### Crystals of space group R-3m screened for a given mean nearest-neighbour distance

Calculations with LDA in VASP 6.6.1 were run one candidate at a time to find which of 12 crystals of space group R-3m had a mean nearest-neighbour distance of 2.48 Å, within 0.03 Å.

The known mean atomic mass of each candidate is given below.

```json
[
  {"candidate": "MgCd3Pb2O8", "mean atomic mass (u)": 65},
  {"candidate": "ZnCu3", "mean atomic mass (u)": 64},
  {"candidate": "Ta2C", "mean atomic mass (u)": 125},
  {"candidate": "MgI2", "mean atomic mass (u)": 93},
  {"candidate": "LaIr3", "mean atomic mass (u)": 179},
  {"candidate": "Zr2Hf3N5", "mean atomic mass (u)": 79},
  {"candidate": "Bi2Se3", "mean atomic mass (u)": 131},
  {"candidate": "BaSrO2", "mean atomic mass (u)": 64},
  {"candidate": "GaAgO2", "mean atomic mass (u)": 52},
  {"candidate": "Sb2Se3", "mean atomic mass (u)": 96},
  {"candidate": "Al4Ge", "mean atomic mass (u)": 36},
  {"candidate": "CsYTe2", "mean atomic mass (u)": 119}
]
```

For crystals of space group R-3m, earlier results had shown that the mean atomic mass and the mean nearest-neighbour distance mostly rose together, with a higher mean atomic mass giving a larger mean nearest-neighbour distance. We relied on this when choosing.

1. First, Sb2Se3 was calculated, giving a mean nearest-neighbour distance of 2.82 Å.
2. The result was above the target, and we moved to a lower mean atomic mass with ZnCu3 (64 u), which gave 2.50 Å.

This was the crystal in question, found after two runs.